## Finding the share of As replaced by P that gives Al2SbAs (P3m1) the wanted lattice parameter c

Using MACE-MPA-0 in MACE, we look for the share of As replaced by P at which the lattice parameter c of Al2SbAs (P3m1) equals 6.919 Å to within 0.004 Å. Keep in mind that calculations are available only at 0, 33.3, 66.7 and 100 %, so the answer has to be one of these settings.

The first run, at 66.7 %, gives 6.874 Å. This is too low, and one run does not tell us which way to go. A second run at 0 % gives 6.921 Å. The target is met within the tolerance, and the search is complete. The exact target of 6.919 Å would lie at about 2.8 %, according to an interpolation between the runs.